## Finding a crystal with a given band gap among crystals that contain tin

The question was which of 11 crystals that contain tin had a band gap of 0.4 eV, within 0.1 eV. We calculated the band gap one candidate at a time, with rev-vdW-DF2 in Quantum ESPRESSO.

The table below gave the formation energy for every candidate, taken from earlier calculations.

```
candidate,formation energy (eV/atom)
GeSnPb2C2 (P3m1),1.03
CdSnI4 (C2/m),-0.83
SnPbTeSe (Pmn2_1),-0.40
TiSn3Se7S (Pm),-0.55
SiSnSe2F2 (Pmn2_1),-1.31
GeSn2Se6 (P-31m),-0.25
TiSnTe2Se2 (Pm),-0.56
SnPbCl4 (P2/m),-1.20
SnPbI4 (P2/m),-0.87
VGeSnC (R3m),0.37
GeSnC2 (P3m1),0.95
```

The choice was guided by earlier results for crystals that contain tin, where those with a higher formation energy mostly had a smaller band gap. The first candidate was SnPbCl4, and its band gap came out as 2.2 eV. The value was too high. Next came VGeSnC, a crystal with a higher formation energy (0.37 eV/atom), and it gave 0.0 eV. It was too low, so we went for a crystal with a lower formation energy. That was SnPbTeSe, at −0.40 eV/atom, and it came out at 0.6 eV. We drew a straight line through the last two points, which hit the target at a formation energy of about −0.14 eV/atom. The closest remaining candidate was GeSn2Se6 (−0.25 eV/atom), and it came out at 0.2 eV. So this is where the search ended. From the results so far and the rule we followed, the crystal we wanted should have had a formation energy between −0.40 eV/atom and −0.25 eV/atom, but none of the untried candidates fell in that range. The closest we got was SnPbTeSe, at 0.6 eV, and that was after four runs.